This section asks what biaxial strain in its plane brings the mean nearest-neighbour distance of WMoSe4 (single layer) to 2.5407 Å. A tolerance of 0.0020 Å applies, and the calculations use GFN1-xTB in tblite. The accessible settings are limited to 0, +1, +2 and +4 %.

Starting at 0 %, the calculation returns 2.5330 Å. So far the value is too low. The relevant fact is that stretching a crystal usually moves its atoms apart. Accordingly, +2 % is tried next. Its result is 2.5474 Å. The last two runs define a straight line that meets the target at roughly +1.1 %. The setting +1 % lies closest to this. It gives 2.5400 Å. With this value the target is reached within the tolerance. The search is complete.